The task is to find the thickness of a film with (110) faces at which Rb2IBr (P4/mmm) has a minimum direct gap of 4.113 eV, within 0.006 eV, using PBEsol calculations in VASP 6.6.1. Not every setting is open to calculation. Runs can be carried out at 7.1, 10.6, 14.2 and 17.7 Å only.

To begin with, a calculation at 14.2 Å yields 4.011 eV. This lies below the target. A second run at 10.6 Å is needed to find the direction, and it gives 4.029 eV. Closer, but not close enough. Pushing on to 7.1 Å gives 4.114 eV. Close enough: the search is complete.